### Setting the lattice parameter c of Si3Sn2Pb2C3 (R3m) by varying the pressure

Calculations with PBEsol in CP2K 2026.2 are used to find the pressure at which the lattice parameter c of Si3Sn2Pb2C3 (R3m) equals 58.60 Å within 0.20 Å. Only the settings 0, 4, 8, 12 and 16 GPa are available for calculation, and no values in between can be run.

First, 0 GPa: the run gives 60.63 Å.

It is known that pressure usually shortens the lattice parameters. Because the current value is too high, the next run used 8 GPa and obtained 57.71 Å.

A linear estimate puts the target at roughly 5.6 GPa, so the next run is at 4 GPa, the closest setting. It gives 58.68 Å.

That result is within the tolerance, and the search stops after three runs.